Aim: find which of 10 crystals of space group P4/mmm reaches an effective electron mass of 0.557 mₑ, give or take 0.010 mₑ. Method r2SCAN, program unnamed, one crystal at a time. I collect the band gap of each candidate from earlier calculations in the table below.

```
candidate,band gap (eV)
HfAl2PbO6,2.57
Ba2SrSn3O9,1.74
NaCa2V3O10,0.43
Sr2HfPbO6,1.13
Mg2ScTaO6,1.84
Sr2TiPbO6,0.71
CaHfAl2O6,2.65
Sr2ZrPbO6,1.17
BaHf2SnO6,3.20
Mg5ZnSe6,1.06
```

In earlier results for crystals of space group P4/mmm, band gaps and effective electron masses mostly rise together, a larger band gap with a larger effective electron mass. That guides which candidate I try. For CaHfAl2O6, the first candidate, the effective electron mass is 0.597 mₑ. That is above the target. I move to a smaller band gap and take HfAl2PbO6 (2.57 eV), which gives 0.554 mₑ. That is the one. I stop here.